The pressure at which ScZrNi3Ru3 (P-4m2) reaches a given density

The target is a density of 9.59 g/cm³ for ScZrNi3Ru3 (P-4m2), within 0.02 g/cm³. The setting to vary is the pressure. Each run uses PBEsol in VASP 6.6.1. We can run the calculation at 0, 2.5, 5 and 7.5 GPa only.

The first run is at 0 GPa. It gives 9.35 g/cm³.

The result is too low. Recall that pressure raises the density. We therefore try 5 GPa and get 9.58 g/cm³. The value lies within the tolerance, so we stop.